A sequence of runs with PBE+D3(BJ) in CP2K is carried out to identify the biaxial strain in the (001) plane at which the mean nearest-neighbour distance of SiC (zinc blende) equals 1.881 Å within 0.001 Å. The settings considered here are restricted to -0.5, 0, +0.5 and +1 %.

Starting at +1 %, the calculation gives 1.889 Å. It is known that stretching a crystal usually moves its atoms apart. With the current value too high, the calculation was therefore repeated at +0.5 %, which yielded 1.885 Å. A straight line through the last two runs reaches the target at about 0.00 %. The nearest available setting, 0 %, gives 1.881 Å. The result is therefore sufficiently close to the target of 1.881 Å, and no further runs were needed.